**Matching a target density of states near the Fermi level within films with (001) faces**

Task: among 12 films with (001) faces, find one with a density of states near the Fermi level of 1.909 states/eV per atom, within 0.060 states/eV per atom. Method: PBE. Program: Quantum ESPRESSO. One candidate per run.

The mean nearest-neighbour distance of every candidate is known from earlier calculations:

```
candidate      crystal structure                     film  mean nearest-neighbour distance (Å)
Pt(001)                        –  10 Å, Pt at the surface                               2.7749
CoMoSi(001)                 Pnma                   10.4 Å                               2.3551
Hf2TiN3(001)                Immm                   18.9 Å                               2.1822
TaC(001)                       –  13 Å, Ta at the surface                               2.1815
SiC(001)               rock salt                    8.1 Å                               2.0224
Cr3Se4(001)                 C2/m                   11.4 Å                               2.4649
NiSi(001)                  P2_13                    6.8 Å                               2.3241
Zr2Hf3C5(001)                  –  12 Å, Zr at the surface                               2.2913
Co3Se4(001)                 C2/m                   10.7 Å                               2.3118
NbB(001)                    Cmcm                    6.3 Å                               2.0501
Pd(001)                      fcc                    5.9 Å                               2.7696
Nb4AlTe8(001)              F-43m                   16.9 Å                               2.7042
```

The choice uses a trend seen before in films with (001) faces. Crystals of this kind with a larger mean nearest-neighbour distance mostly have a higher density of states near the Fermi level. The first candidate, TaC(001), gives 0.277 states/eV per atom. The result is too low. Next is a crystal with a larger mean nearest-neighbour distance: Pt(001), with 2.7749 Å. It gives 1.870 states/eV per atom. This crystal meets the target. The search is complete.